For MgSiO3 (R-3), I searched for the thickness of a film with (0001) faces that gives an electron affinity of 0.856 eV within 0.004 eV, using TPSS in VASP. All calculations use structures relaxed previously with PBE. Only 4.6, 9.1, 13.7 and 18.3 Å can be run, and nothing in between.

Starting at 4.6 Å gives 1.047 eV. Too high at the extreme setting means the remaining settings are all on one side. The next run uses 9.1 Å and returns 0.889 eV. Not far enough yet, so further along at 18.3 Å. Result: 0.845 eV. Since 9.1 Å and 18.3 Å bracket the target, I ran 13.7 Å in between. Result: 0.854 eV. The target was 0.856 eV, and this result is within the tolerance, which ends the search.